Which thickness of a film with (110) faces gives BeSiAs2 (I-42d) the band gap we want?

Here the task is to tune the thickness of a film with (110) faces until the band gap of BeSiAs2 (I-42d) is 0.294 eV, within 0.020 eV. The runs are done with PBEsol in VASP. Keep in mind that runs exist for 3.8, 7.5, 11.3 and 15.1 Å only.

We start at 11.3 Å and get 0.337 eV. Too high so far. Since one run says nothing about the direction, we add a run at 15.1 Å. It gives 0.283 eV. This lies within the tolerance of the target, so no further runs are needed.